## Screening crystals of three elements for a target Debye temperature

Among 9 crystals of three elements, one is wanted with a Debye temperature of 532.4 K, give or take 10.0 K. The Debye temperature comes from AM05 calculations in Quantum ESPRESSO 7.5, run for one candidate at a time. Each candidate's mean atomic mass is already available, as listed here.

```
candidate                   mean atomic mass (u)
CsGeI3 (cubic perovskite)                 117.25
VFeBi (half-Heusler)                      105.26
CsGeBr3 (cubic perovskite)                 89.05
TiCO4 (F-43m)                              20.65
Li2AlPd (F-43m)                            36.82
MgCdSe2 (P-4m2)                            73.66
ZrCoAs (half-Heusler)                      75.03
VFeP (half-Heusler)                        45.92
BaGeO3 (Amm2)                              51.59
```

As a guide, earlier results show that crystals of three elements with a higher mean atomic mass mostly have a lower Debye temperature.

The first crystal calculated is MgCdSe2. Its Debye temperature is 208.8 K. Too low. Moving to a lower mean atomic mass, the next choice is TiCO4 (20.65 u), which yields 543.7 K. That is above the target. Next comes Li2AlPd, with a higher mean atomic mass of 36.82 u, and it gives 380.8 K. Here the search comes to an end. Going by the rule that guided it and the results in hand, the crystal being sought would have a mean atomic mass between 20.65 u and 36.82 u. None of the candidates still untried falls there. For reference, the closest result was 543.7 K, obtained for TiCO4.